We want the thickness of a film with (11-20) faces at which GaInSb2 (R3m) has an ionisation energy of 4.610 eV, to within 0.020 eV. The runs below use PBE in VASP. Keep in mind that the calculations are available at 4.5, 6.8, 9.1 and 11.4 Å and at no other settings.

Starting at 11.4 Å, we obtain 4.524 eV. Starting from an extreme setting, the first result was too low. Settings on that side are exhausted by definition, so we move inward to 6.8 Å. The result there is 4.615 eV. This falls inside the tolerance, so no further runs are needed. In total the search took two runs.